**A target formation energy in crystals that contain aluminium**

Here's the question. We have 11 crystals that contain aluminium. Which one has a formation energy of −0.4465 eV/atom, within 0.0200 eV/atom? We calculate the formation energy with PET-MAD-S 1.6 in UPET, one candidate at a time. Here is what earlier calculations give for the mean nearest-neighbour distance of each candidate.

```
candidate     structure  mean nearest-neighbour distance (Å)
Al6CuRu2           C2/m                               2.5604
ScVAlAs              Pm                               2.5706
LiAl3        Cu3Au type                               2.8285
AlInS3              R32                               2.4569
AlIn2As3         Cmc2_1                               2.5445
AlGa5InSb7          R3m                               2.6677
AlGa3Sb2As2        P3m1                               2.5129
AlGaBi2            P3m1                               2.7538
Li2Al3Ag3          Pmmn                               2.7203
Li2ZnAl           F-43m                               2.6751
Al2InBP4           P3m1                               2.2548
```

Here is a useful trend. Among crystals that contain aluminium, when the mean nearest-neighbour distance is larger, the formation energy is mostly higher too. Earlier results show this. We follow it.

1. Start with AlGaBi2. It comes out at 0.0012 eV/atom.
2. The value is too high, so we move to a smaller mean nearest-neighbour distance. We take AlInS3 (2.4569 Å) and get −0.9722 eV/atom.
3. Linear estimate: a mean nearest-neighbour distance of about 2.6172 Å. Closest remaining: ScVAlAs, at 2.5706 Å. Value: −0.4327 eV/atom.

This crystal fits. The search ends here.